Question: at which biaxial strain in the (100) plane does the band gap of HfSnO4 (Pmma) reach 3.85 eV, within 0.01 eV? Calculations with r2SCAN+D3(BJ)-ATM in the unnamed plane-wave code answer it. Runs are possible only at -4.5, -3, -1.5 and 0 %.

The first run, at 0 %, gives 3.57 eV. The opening run takes an extreme setting. Its value comes out too low, so only the settings on one side stay in play. Next is -1.5 %, which gives 3.70 eV. The last two runs, joined by a straight line, point to about -3.2 %. The next run, at -3 %, the nearest available setting, gives 3.79 eV. The linear estimate from the last two runs is about -4.0 %. We run at -4.5 %, the closest available setting, and get 3.85 eV. That is within the tolerance. The search ends after four runs.

This table collects the runs described above and keeps their original order.

```
strain (%)  band gap (eV)
0                    3.57
-1.5                 3.70
-3                   3.79
-4.5                 3.85
```